# Screening crystals of four elements by formation energy

Which of 13 crystals of four elements has a formation energy of -0.81 eV/atom, within 0.05 eV/atom? We calculate the formation energy candidate by candidate with PBE+D3(BJ) in the unnamed code.

The following table gives the volume per atom of the candidates, as obtained in earlier calculations.

| candidate | volume per atom (Å³) |
|---|---|
| BiSbN2F2 (C2/c) | 14.937 |
| ZrHfSnSe6 (P312) | 25.023 |
| ReW2MoS8 (Pmm2) | 17.291 |
| NbW3Se6S2 (Cm) | 19.499 |
| HfIn2CdO4 (P-3m1) | 17.684 |
| Sc2TeSeS (R3m) | 24.462 |
| TiVSnS6 (Cm) | 18.957 |
| Ti2VSe2S4 (P3m1) | 18.270 |
| TaBiTe2Se2 (P3m1) | 26.051 |
| Na2SiPbO4 (Pmmm) | 11.639 |
| In4Te2SeS (Pm) | 31.571 |
| WMo3Te6Se2 (Pm) | 23.310 |
| Ga3TlGe4Te4 (Cm) | 28.583 |

Among crystals of four elements, a larger volume per atom mostly goes with a higher formation energy, according to earlier results. We use this to pick the next candidate. The first candidate is WMo3Te6Se2, and its formation energy comes out as -0.28 eV/atom. This is too high, so we take a crystal with a smaller volume per atom next: ReW2MoS8, whose volume per atom is 17.291 Å³. It gives -0.84 eV/atom. With -0.84 eV/atom, ReW2MoS8 reaches the target of -0.81 eV/atom. We stop after two runs.